### Finding the strain along [111] under uniaxial stress that gives BeS (zinc blende) the wanted longitudinal speed of sound

At which strain along [111] under uniaxial stress does the longitudinal speed of sound of BeS (zinc blende) reach 8.627 km/s, within 0.010 km/s? We answer this with calculations using PBEsol in Quantum ESPRESSO. Only the settings -3, -1.5, 0, +1.5 and +3 % can be used for the runs, so we have to pick from this list.

The calculation at 0 % comes first and gives 8.782 km/s. Too high. To see which way the value moves, we need a second run, this time at +3 %. It gives 8.629 km/s. This result is within the tolerance, and we are done after two runs.